To determine which of 12 crystals of space group P4/mbm has a Debye temperature of 438.66 K (tolerance 30.00 K), successive PBEsol calculations were performed in VASP, one candidate at a time.

The following table gives the known mean atomic mass of each candidate.

```json
[
  {"candidate": "Zr2TiSi2", "mean atomic mass (u)": 57},
  {"candidate": "YB2C2", "mean atomic mass (u)": 27},
  {"candidate": "LiLa2Rh2", "mean atomic mass (u)": 98},
  {"candidate": "Ti2PdSi2", "mean atomic mass (u)": 52},
  {"candidate": "ScB2C2", "mean atomic mass (u)": 18},
  {"candidate": "CsPbI3", "mean atomic mass (u)": 144},
  {"candidate": "TiNb2Si2", "mean atomic mass (u)": 58},
  {"candidate": "Ta3Ga2", "mean atomic mass (u)": 136},
  {"candidate": "Ga2Mo3", "mean atomic mass (u)": 85},
  {"candidate": "Cr3B2", "mean atomic mass (u)": 36},
  {"candidate": "TiTa2Si2", "mean atomic mass (u)": 93},
  {"candidate": "LaB2C2", "mean atomic mass (u)": 37}
]
```

The selection relied on a trend seen in earlier results for crystals of space group P4/mbm, in which a higher mean atomic mass usually accompanies a lower Debye temperature. The first candidate, YB2C2, gave a Debye temperature of 832.12 K. Since the value was too high, Ga2Mo3 was calculated next, its mean atomic mass of 85 u being higher. The result was 437.40 K. This crystal thus satisfies the target of 438.66 K and concludes the search.